Finding the biaxial strain in the (010) plane that gives CaMgH4 (P2_1/m) a target maximum zone-centre phonon frequency without LO shift

The goal is a maximum zone-centre phonon frequency without LO shift of 1396.3 cm⁻¹, within 1.0 cm⁻¹, for CaMgH4 (P2_1/m), and the setting we vary is the biaxial strain in the (010) plane. All runs use PBE in VASP 6.6.1. Runs are only possible at the following settings: -2.25, -1.5, -0.75 and 0 %.

Starting from −1.5 %, the result is 1387.9 cm⁻¹. That is below the target. To see which way the value moves, we also ran at 0 % and obtained 1403.4 cm⁻¹. A linear estimate based on the last two runs suggests about −0.69 %, so the next run is at −0.75 %, which comes out at 1395.9 cm⁻¹. This lies within the tolerance of the target, so the search ends here, after three runs.